### Setting the density of BaSc2TiO6 (R32) by pressure

We need the pressure that brings the density of BaSc2TiO6 (R32) to 4.662 g/cm³, within 0.020 g/cm³. Runs are made with MACE-MPA-0 in MACE. Runs are possible at 0, 2.5, 5 and 10 GPa only.

We begin at 0 GPa and get 4.513 g/cm³. Current result: too low. From physics, pressure raises the density. So the search moves to 5 GPa. Result: 4.723 g/cm³. By a straight line through the last two results, the target lies at about 3.5 GPa. Closest setting: 2.5 GPa. It gives 4.625 g/cm³. The target 4.662 g/cm³ sits between the results for 2.5 GPa and 5 GPa. These settings are neighbours, and no setting lies between them. Neither result is within the tolerance. Best result: 4.625 g/cm³, from 2.5 GPa. Estimated crossing point on a straight line: about 3.4 GPa.

Run log, in chronological order:

```json
[
  {"pressure (GPa)": 0, "density (g/cm³)": 4.513},
  {"pressure (GPa)": 5, "density (g/cm³)": 4.723},
  {"pressure (GPa)": 2.5, "density (g/cm³)": 4.625}
]
```